There are 9 crystals of two elements to choose from, and the one wanted has a maximum zone-centre phonon frequency without LO shift of 193.48 cm⁻¹, to within 20.00 cm⁻¹. Its maximum zone-centre phonon frequency without LO shift is found by calculations with PBE+D3(BJ) in VASP 6.6.1, done for one candidate after another. From previous calculations, the mean nearest-neighbour distance is known for all of the candidates. These values are collected in the table.

```
candidate	structure	mean nearest-neighbour distance (Å)
In2S3	R-3m	2.583
BiI3	C2/m	3.090
CuS	P4/nmm	2.293
RbCl	rock salt	3.294
HgTe	P3_221	2.756
SiS2	I-42d	2.141
GaS	P-6m2	2.340
BeCl2	Ibam	2.026
YI3	P-31m	3.018
```

For crystals of two elements, previous calculations suggest that a larger mean nearest-neighbour distance usually goes together with a smaller value of the maximum zone-centre phonon frequency without LO shift. The search made use of this trend.

For the first candidate, RbCl, the calculated maximum zone-centre phonon frequency without LO shift is 116.42 cm⁻¹. This is too low, so the next candidate has a smaller mean nearest-neighbour distance: BiI3, with 3.090 Å. It gives 137.34 cm⁻¹. A straight line through the two latest results points to a mean nearest-neighbour distance near 2.543 Å. The remaining candidate closest to this is In2S3 (2.583 Å). The calculation yields 288.06 cm⁻¹. The last two results give a straight line. The target lies at a mean nearest-neighbour distance of about 2.901 Å. Of the candidates left, YI3 is closest (3.018 Å). It gives 189.85 cm⁻¹. Since this lies within the tolerance, this crystal is the one being searched for.